**Which of the crystals of 5 elements meets a set volume per atom**

The target was a volume per atom of 14.710 Å³, within 0.500 Å³, among 9 crystals of 5 elements. Calculations used PET-MAD-S 1.6 in UPET 0.3.1, one candidate at a time. The table below gives the known mean atomic mass of every candidate.

```
candidate      structure  mean atomic mass (u)
Ca6Ag6SbAsP4         P-6                  67.1
CsRbTlSbCl6        F-43m                  75.7
BaCaZrHfO6         F-43m                  54.3
CsRbRe2N4F4           C2                  60.2
ZrHfTiWSi8            P2                  60.5
ZrHfTiRuN4          P2/m                  59.3
ZnCdHg2SeS3         Pmm2                  94.3
Al2In8SbAs3P6         Pm                  75.2
GaIn4BAs3P3           Cm                  71.5
```

Earlier data on crystals of 5 elements linked a higher mean atomic mass with a larger volume per atom in most cases. This relation, limited to crystals of 5 elements, directed the search.

First, Ca6Ag6SbAsP4 was calculated. Its volume per atom came out as 21.004 Å³. The result lay above the target. The next candidate, ZrHfTiRuN4, had a lower mean atomic mass (59.3 u) and gave 10.683 Å³. A straight line through the last two results put the target at a mean atomic mass of about 62.3 u. Of the remaining candidates, ZrHfTiWSi8 came nearest (60.5 u) and gave 14.881 Å³. With this result inside the tolerance, the crystal was identified and no further candidates were examined. The search used three runs.